# Finding a crystal with the wanted shear modulus among crystals of space group P3m1 that contain nitrogen

Using PET-MAD-S 1.6 in UPET, we go through 13 crystals of space group P3m1 that contain nitrogen one by one, looking for a shear modulus of 91.01 GPa within 5.00 GPa. Earlier calculations give the formation energy of each candidate, listed below.

\begin{tabular}{lr}
\hline
candidate & formation energy (eV/atom) \\
\hline
Al2Ga3InN6 & -0.852 \\
ZrHfN2 & -1.950 \\
ScAl4InN6 & -1.345 \\
GaAlN2 & -1.158 \\
Ta2WCN2 & -0.873 \\
Al3AsPN & -0.622 \\
NbGaN2 & -0.646 \\
TiNbCN & -0.914 \\
AlWCN & -0.331 \\
ScAl5N6 & -1.643 \\
HfTiVN3 & -1.703 \\
In3AsPN & -0.108 \\
Ga3AsPN & -0.263 \\
\hline
\end{tabular}

Among crystals of space group P3m1 that contain nitrogen, a higher formation energy has mostly gone with a lower shear modulus in earlier results. We use that to guide the choice. To start, we calculate TiNbCN and get 133.16 GPa. The result is too high, so the next formation energy should be higher. AlWCN has −0.331 eV/atom. It gives 90.40 GPa. This is the crystal we were looking for, so the search stops here.